We looked for a crystal with an electron affinity of 3.8 eV, within 0.1 eV, among 12 films that contain sulfur. Each candidate was calculated in turn with HSEsol in VASP. The atomic positions and cells had been relaxed with r2SCAN before the present calculations were made.

For each candidate, the band gap was available from previous calculations, as the table shows.

```
candidate        crystal structure    film  band gap (eV)
MgCdS2(11-20)                  R3m   4.1 Å            3.8
K2S(111)              antifluorite   4.3 Å            2.7
Pb5Se2S3(010)                 Immm  12.2 Å            1.7
YbS(001)                 rock salt  17.0 Å            2.7
GaCuS2(110)                  I-42d   7.5 Å            2.6
InCdSbS(11-20)                 R3m   4.4 Å            2.6
Ga2GeS(110)                  I-42d  15.8 Å            1.5
Cd5TeSe2S2(100)              I-4m2   6.5 Å            2.0
Cu2GeS3(010)                    Cc   5.6 Å            0.7
MgZn4S5(11-20)                 R3m   5.8 Å            3.8
Pb2TeS(11-20)                 R-3m   6.7 Å            0.2
InCuSeS(010)                    Cc  11.9 Å            1.5
```

Previous results had indicated that, among films that contain sulfur, a larger band gap usually meant a smaller electron affinity, and candidates were chosen with this in view.

Starting with InCdSbS(11-20), the calculation gave 3.2 eV. As the value was below the target, Cd5TeSe2S2(100) was calculated next, having a smaller band gap, 2.0 eV. It gave 3.9 eV. This crystal was therefore the one sought, and the search ended after two runs.